To find which of 11 crystals that contain aluminium reaches a formation energy of -1.07 eV/atom within 0.05 eV/atom, the candidates are calculated one by one with PBE in Quantum ESPRESSO.

The table below lists the mean nearest-neighbour distance of each candidate, taken from earlier calculations.

```
candidate    structure  mean nearest-neighbour distance (Å)
GaAlN2            P3m1                                1.923
AlGaIn2O4        P-31m                                2.046
ScAl3N4          Pm-3m                                2.110
Sc3AlN4           Cmmm                                2.185
AlP          rock salt                                2.537
CaAl2Si2         P-3m1                                2.619
LiAl2Rh        Heusler                                2.613
AlGaIn2Se6          R3                                2.582
AlGa3In3Sb7        R3m                                2.729
Al4NiPd         P4/mmm                                2.501
Ti8VAlC3N3        P3m1                                2.201
```

Among crystals that contain aluminium, a larger mean nearest-neighbour distance has mostly gone with a higher formation energy in earlier results, and the choice of candidates follows this. The first candidate is LiAl2Rh, with a formation energy of -0.71 eV/atom. The result is too high, so the next candidate should have a smaller mean nearest-neighbour distance: Al4NiPd, at 2.501 Å, which gives -0.42 eV/atom. Moving away from the target, the result for Al4NiPd runs against the rule of thumb, and mean nearest-neighbour distance evidently is not all that counts. The search goes on. Since the value is too high, a crystal with a smaller mean nearest-neighbour distance is chosen next. This is Sc3AlN4, with 2.185 Å, and it gives -1.68 eV/atom. Too low a result points to a larger mean nearest-neighbour distance, and Ti8VAlC3N3, at 2.201 Å, is calculated next, yielding -1.07 eV/atom. This crystal is therefore the one that was sought.